The target is a surface energy of 0.17 J/m², within 0.01 J/m². The candidates are 12 films that contain sodium. They are calculated one after the other with PET-OMAD-S in UPET. The table lists the mean nearest-neighbour distance of each candidate from earlier calculations.

| candidate | crystal structure | film | mean nearest-neighbour distance (Å) |
|---|---|---|---|
| K4NaCl5(010) | Immm | 12.3 Å | 3.00 |
| NaBiF4(11-20) | R-3m | 8.0 Å | 2.24 |
| NaSnSb(10-10) | P6_3mc | 3.7 Å | 2.86 |
| NaAgBrCl(11-20) | R3m | 6.1 Å | 2.59 |
| NaBiTe2(11-20) | R3m | 10.5 Å | 2.92 |
| NaCl(001) | rock salt | 11.2 Å | 2.78 |
| NaMo3Se3(0001) | P6_3/m | 6.8 Å | 2.62 |
| NaAlSeS(11-20) | R3m | 16.2 Å | 2.50 |
| Na3LiS4(11-20) | P-6m2 | 6.5 Å | 2.40 |
| NaBiS2(11-20) | R-3m | 12.2 Å | 2.66 |
| K2Na3Cl5(100) | I4/mmm | 6.3 Å | 2.83 |
| Na2CdSnTe4(100) | I-42m | 4.1 Å | 2.93 |

For films that contain sodium, mean nearest-neighbour distance and surface energy mostly move in opposite directions in earlier results. A larger mean nearest-neighbour distance thus points to a lower surface energy. This rule is limited to films that contain sodium. The first candidate is NaMo3Se3(0001). Its surface energy comes out at 1.06 J/m². The result is above the target, so we pick a crystal with a larger mean nearest-neighbour distance. This is K4NaCl5(010), with 3.00 Å. It yields 0.12 J/m². A straight line through the two latest results hits the target at a mean nearest-neighbour distance of roughly 2.98 Å. The best match left is Na2CdSnTe4(100) with 2.93 Å. Its value is 0.17 J/m². Its result lies within the tolerance of the target value, 0.17 J/m². This crystal is the one sought.